Target band gap among crystals that contain gallium

It is to be determined which of 10 crystals that contain gallium reaches a band gap of 1.677 eV, with a tolerance of 0.070 eV. The calculations are run one candidate at a time in VASP, with PBE+D3. The calculations were done on structures that had previously been relaxed with PBE. For each candidate, the mean atomic mass is known beforehand. These values are listed here.

```
candidate	mean atomic mass (u)
AlGa3In2N6 (Pm)	45.82
AlGa2P3 (Imm2)	43.23
AlGa3In4O12 (R3)	44.37
AlGaCu2S4 (I-4)	44.00
GaCuSe2 (I-42d)	72.80
GaInSbAs (Pm)	95.31
AlGaIn2S6 (Cm)	51.87
Ga3In3SbAs5 (Cm)	87.50
Ga3AsN2 (I-4m2)	52.02
Ga6Sb3As2P (P31m)	80.37
```

Earlier results for crystals that contain gallium show that those with a higher mean atomic mass mostly have a smaller band gap. This was used to guide the choice of candidates.

The first candidate is AlGa3In2N6, for which 0.548 eV is obtained. Too low a value is found, so the search moves to a lower mean atomic mass. For AlGaCu2S4, with 44.00 u, 1.120 eV is obtained. The result is below the target. AlGa2P3, whose mean atomic mass is lower (43.23 u), is calculated next, and 1.681 eV is obtained. This crystal is therefore the one that was sought, and the search ends after three runs.